To find a crystal among 12 crystals of space group C2/m with a formation energy of -0.347 eV/atom (within 0.060 eV/atom), I calculated candidates one at a time using MACE-MPA-0 in MACE. For each candidate, the mean nearest-neighbour distance is available from earlier calculations:

| candidate | mean nearest-neighbour distance (Å) |
|---|---|
| Al2Ga3Fe5 | 2.59 |
| Eu3Zn6As4P2 | 2.60 |
| Ta2Nb3N5 | 2.13 |
| HfCu2Se3 | 2.46 |
| CdSnO3 | 2.07 |
| CaGa4 | 2.69 |
| In4SiO8 | 1.99 |
| LaMg2NbO6 | 2.03 |
| Bi4TeSeO4 | 2.54 |
| HfMo3N4 | 2.20 |
| Ba2RuPbO6 | 2.23 |
| Rh3Te4 | 2.68 |

For crystals of space group C2/m, earlier results suggest that a larger mean nearest-neighbour distance usually comes with a higher formation energy, so the choice follows that trend.

For Ta2Nb3N5, the first candidate, the calculation gives -0.965 eV/atom.

To bring the value up, Ba2RuPbO6 is next, as its mean nearest-neighbour distance is larger (2.23 Å). The result is -1.770 eV/atom.

Here Ba2RuPbO6 breaks the rule of thumb, moving away from the target, so more than mean nearest-neighbour distance matters. Since the result is below the target, I picked Rh3Te4, with a larger mean nearest-neighbour distance of 2.68 Å, and got -0.424 eV/atom.

With the last result too low, CaGa4 follows (mean nearest-neighbour distance 2.69 Å, which is larger), and it gives -0.379 eV/atom.

Close enough: this is the crystal that was wanted.